## AlAs (wurtzite): locating a target lattice parameter c as a function of share of As replaced by P

The share of As replaced by P at which the lattice parameter c of AlAs (wurtzite) reaches 6.5479 Å, within 0.0100 Å, is determined from PBEsol calculations performed with VASP. The search was confined to the discrete settings 0, 12.5, 50, 87.5 and 100 %.

The first run, at 50 %, gives 6.4600 Å. A value below the target is obtained, so a second point is required to establish the trend. At 87.5 %, 6.3682 Å results. Linear estimation based on the last two runs gives a setting of about 14 %. The run at 12.5 %, the closest available, results in 6.5543 Å. The target of 6.5479 Å is thus met within the tolerance, and no further runs were required.